Finding the strain along [100] under uniaxial stress that gives YScAl2N4 (Pmm2) a target volume per atom

We want to find the strain along [100] under uniaxial stress at which YScAl2N4 (Pmm2) has a volume per atom of 10.517 Å³, to within 0.020 Å³, using PBEsol in SIESTA. Because runs can only be done at -4.5, -3, -1.5 and 0 %, the question has to be settled at one of these settings.

The first run, at 0 %, gives 10.722 Å³.

Our current value is too high. Physics points the way here: stretching a crystal usually gives it more volume. Following that, we moved to -3 % and obtained 10.520 Å³. With that, the result sits within the tolerance of the target, and the search closes after two runs.